My target is a band gap of 1.12 eV for Al2AsP (P-4m2), with a tolerance of 0.01 eV. I vary the shear strain between [100] and [001] and calculate each setting with PBE in FLEUR. I can only run calculations at the following settings: 0, +1.8, +3.6 and +5.4 %.

My first calculation was at 0 %. The result is 1.27 eV.

Since the first value, taken at one end of the available settings, was too high, the remaining candidates all lie on a single side. Next comes +1.8 %, and it gives 1.21 eV.

The result is still short of the target, so I went further, to +3.6 %. The result there is 1.12 eV.

Since this is within the tolerance, no further runs were needed.